A wanted volume per atom among crystals of space group I-43m: search notes

I go through 10 crystals of space group I-43m one by one, calculating the volume per atom with PBE+U in VASP 6.6.1, until one is within 0.6 Å³ of 16.6 Å³.

For all candidates the mean atomic mass is known beforehand, as listed here:

```
candidate   mean atomic mass (u)
Ca4Cr6O13                   29.6
Eu4LuHg24                  193.0
Eu4LuMg24                   47.1
Ni3As4O6F6                  36.1
Na10EuPb12                 124.7
VAg3O3                      60.4
Na10EuSn12                  78.5
Na10GdSn12                  78.8
Mn3Pd4O6F6                  42.1
CrTl3O3                    101.9
```

My choice follows earlier results for crystals of space group I-43m, in which a higher mean atomic mass mostly came with a larger volume per atom. For Eu4LuMg24, the first candidate, the volume per atom is 26.1 Å³. Since the value is too high, I pick Ca4Cr6O13, whose mean atomic mass is lower at 29.6 u. Result: 16.8 Å³. That is the one. I stop here.